We searched 13 crystals of space group P3m1 for an elastic constant C11 of 289.45 GPa within 10.00 GPa, calculating one candidate at a time with SevenNet-l3i5 in SevenNet. From earlier calculations, the candidates have the following mean nearest-neighbour distances:

| candidate | mean nearest-neighbour distance (Å) |
|---|---|
| Zn2CdHg3S6 | 2.48 |
| ZrHfCN | 2.31 |
| VSiSnC | 2.07 |
| Ge3Pb | 2.58 |
| AlGa4InN6 | 1.97 |
| AlCoCuIr | 2.54 |
| In3CuAg | 2.81 |
| MnCd2SeS2 | 2.54 |
| HfSi2C3 | 1.81 |
| In2SbP | 2.67 |
| Cd5HgSe3S3 | 2.61 |
| NiCu2AuSn4 | 2.61 |
| MgHg2S3 | 2.53 |

Earlier results show that, for crystals of space group P3m1, the elastic constant C11 is mostly lower when the mean nearest-neighbour distance is larger. This guides which candidate comes next.

For MnCd2SeS2, the first candidate, the result is 74.32 GPa. Below the target, hence AlGa4InN6 next, whose mean nearest-neighbour distance of 1.97 Å is smaller. Result: 286.04 GPa. The target, 289.45 GPa, is met within tolerance, so the search ends with this crystal after two runs.